Finding a crystal with a chosen formation energy among crystals that contain scandium

We look for a crystal with a formation energy of −1.4735 eV/atom, give or take 0.0800 eV/atom, among 15 crystals that contain scandium. The calculations use PBE in GPAW 26.7.0 and are done for one candidate at a time. To guide the search, we use the mean atomic mass of each candidate, which is already available:

```
candidate	structure	mean atomic mass (u)
ScBe2N2Cl	P-6m2	21
ScVSi2S2	P4mm	36
YSc2AlN4	Cccm	33
SrSc2ZrO6	R32	36
Ba2ScAsC	P-6m2	81
Sc5AlN6	C2/m	28
ScPb3Se4	Pm-3m	123
ScN	rock salt	29
ScHf3Al2Ga2	C2/m	97
ScGa3C3	P6_3/mmc	41
ScAlSb2	P3m1	79
ScNbVMo	Pm	71
Sc3CoC4	Immm	30
ScCo6Ge6	P6/mmm	64
ScFeBi2O6	R3	61
```

Among crystals that contain scandium, a higher mean atomic mass mostly goes with a higher formation energy, according to earlier results. This helps us choose the next candidate.

The first candidate is ScN, and its formation energy comes out as −1.9170 eV/atom.

The result is below the target. The next candidate should have a higher mean atomic mass, so we take ScGa3C3 (41 u) and obtain 0.1035 eV/atom.

Drawing a straight line through the last two points, we expect the target near a mean atomic mass of 32 u. The closest remaining candidate is YSc2AlN4, at 33 u, which yields −1.4856 eV/atom.

This is the crystal we were looking for, so the search ends after three runs.